## Which of the crystals that contain barium reaches a given minimum direct gap

Among 12 crystals that contain barium, the search looks for one with a minimum direct gap of 5.459 eV (within 0.100 eV). Each candidate is calculated separately with PBE0@PBE in GPAW 26.7.0. All crystal structures in this set come from an earlier relaxation with PBEsol. Each candidate's mean atomic mass was available from the start and is listed below.

```
candidate,structure,mean atomic mass (u)
Ba2PbO4,I4/mmm,78.0
BaSb2O6,P-31m,53.0
Ba2NCl,R-3m,81.0
Ba2AgSb,Heusler,126.1
Ba2Zr6BCl17,I4/m,55.2
BaSe,rock salt,108.2
Ba4Zr3SnO12,P4/mmm,56.7
BaZr2PbO6,P4/mmm,62.3
Ba2YTaF12,C222,48.3
Ba2PCl,R-3m,85.3
Ba2SnO4,Pnma,65.3
BaSrZr2O6,Pmm2,50.3
```

Among crystals that contain barium, earlier results suggest that the minimum direct gap mostly falls as the mean atomic mass rises. The search uses this to choose the next candidate.

1. For the first candidate, BaSe, the calculation gives 3.673 eV.
2. Too low, so the next choice is Ba2NCl, whose mean atomic mass is lower (81.0 u). The result is 2.697 eV.
3. Ba2NCl did not follow the rule of thumb: its result lies further from the target. The mean atomic mass is therefore not all that matters. The search goes on. To bring the result up, the search picks a crystal with a lower mean atomic mass: BaSrZr2O6 (50.3 u). It gives 6.151 eV.
4. Drawing a straight line through the last two points gives a mean atomic mass of roughly 56.5 u for the target, and the nearest remaining candidate, Ba4Zr3SnO12 (56.7 u), yields 5.455 eV.

The search stops here, since this crystal is the one that was looked for.